The question for Li2FeCoP2 (P-4m2) is at which biaxial strain in the (001) plane its density reaches 3.95 g/cm³, within 0.01 g/cm³. We are answering it with PBE calculations in GPAW. Only -1, -0.5, 0, +0.5 and +1 % are open to us as settings for the runs.

At 0 %, the starting point, the result is 3.98 g/cm³.

Our current value is too high, and stretching a crystal usually lowers its density. That tells us which side to search, so the next setting was +0.5 %, giving 3.95 g/cm³. This meets the target of 3.95 g/cm³ within the tolerance, and the search is finished.